Target: a volume per atom of 14.074 Å³ (tolerance 0.030 Å³) for AlCu2Ag (F-43m), to be reached by adjusting the pressure. Method PBE, code Quantum ESPRESSO. No settings other than 0, 1.5, 3 and 6 GPa can be run.

Starting at 6 GPa gives 13.467 Å³. Pressure lowers the volume per atom. With the value too low, 1.5 GPa is the next setting, and it yields 13.901 Å³.

A straight line through the last two runs reaches the target at about -0.3 GPa. The nearest available setting is 0 GPa, which gives 14.085 Å³. That meets the target of 14.074 Å³. Search complete.